Which of 10 carbon vacancies in crystals that contain carbon has a defect formation energy of 2.19 eV, within 0.10 eV? We calculated the defect formation energy with PBE in Quantum ESPRESSO, one candidate at a time.

Values of the outward shift of the neighbours from earlier calculations are collected for all candidates in the following table.

<table>
<tr><th>candidate</th><th>crystal structure</th><th>defect</th><th>mean outward shift of neighbours (Å)</th></tr>
<tr><td>Hf2TiCN2</td><td>P3m1</td><td>C vacancy, cell of 23 atoms</td><td>0.083</td></tr>
<tr><td>TiTa2Nb2C5</td><td>Cm</td><td>C vacancy (site 1 of 5), cell of 29 atoms</td><td>0.108</td></tr>
<tr><td>TiTa3C4</td><td>Pm-3m</td><td>C vacancy (next to 6 Ta), cell of 31 atoms</td><td>0.091</td></tr>
<tr><td>Si5PbC6</td><td>P3m1</td><td>C vacancy (site 3 of 6), cell of 35 atoms</td><td>−0.005</td></tr>
<tr><td>Hf4C3N</td><td>Pm-3m</td><td>C vacancy, cell of 31 atoms</td><td>0.082</td></tr>
<tr><td>HfTiC2</td><td>R-3m</td><td>C vacancy, cell of 27 atoms</td><td>0.095</td></tr>
<tr><td>HfTi2MoC4</td><td>P2/m</td><td>C vacancy (next to 1 Hf, 2 Mo and 3 Ti), cell of 31 atoms</td><td>0.117</td></tr>
<tr><td>V3CN2</td><td>P-3m1</td><td>C vacancy, cell of 23 atoms</td><td>0.093</td></tr>
<tr><td>Nb2AlC</td><td>P6_3/mmc</td><td>C vacancy, cell of 31 atoms</td><td>0.010</td></tr>
<tr><td>Ta3NbC4</td><td>Cmmm</td><td>C vacancy (next to 1 Nb and 5 Ta), cell of 31 atoms</td><td>0.076</td></tr>
</table>

Earlier results establish a tendency within carbon vacancies in crystals that contain carbon: those with a larger outward shift of the neighbours mostly have a lower defect formation energy. The candidates were chosen with this in mind.

The first candidate, the C vacancy in Si5PbC6, gives a defect formation energy of 2.55 eV.

As the result exceeds the target, we turned to a crystal with a larger outward shift of the neighbours, namely the C vacancy in Nb2AlC (0.010 Å), which yields 2.51 eV.

With the value above the target, the search moved to the C vacancy in Ta3NbC4, a crystal with a larger outward shift of the neighbours (0.076 Å), which gives 0.47 eV.

With the target set at 2.19 eV, the search did not yield a matching crystal. The rule applied throughout, together with the results obtained, constrains the outward shift of the neighbours of the wanted crystal to lie between 0.010 Å and 0.076 Å. None of the candidates not yet examined falls in this window, and the best approximation remains the C vacancy in Nb2AlC, with 2.51 eV.